For NaF (rock salt), I look for the biaxial strain in the (001) plane at which the volume per atom comes to 12.091 Å³, within 0.030 Å³, using PBEsol in VASP. Keep in mind that the setup allows -1.6, -0.8, 0, +0.8 and +1.6 % and nothing else.

I start at 0 % and get 12.392 Å³. The value so far is too high. Since stretching a crystal usually gives it more volume, I move to −0.8 %, which gives 12.236 Å³. A straight line through the last two runs reaches the target at about −1.54 %. The nearest setting available is −1.6 %, and it gives 12.082 Å³. That result is close enough to 12.091 Å³, and the search ends after three runs.